Which strain along [11-20] under uniaxial stress yields a density of 11.993 g/cm³ (within 0.009 g/cm³) for Ta3Nb2C5 (R-3m)? We answer with PBEsol calculations in VASP 6.6.1. Runs are possible at -1, 0, +1 and +2 %, and at no other setting.

The search begins at 0 %, which gives 11.928 g/cm³.

We know that stretching a crystal usually lowers its density. With the current value too low, this points to -1 %, which yields 11.992 g/cm³. This matches the target 11.993 g/cm³ within the tolerance, so no further run is needed. The search uses two runs.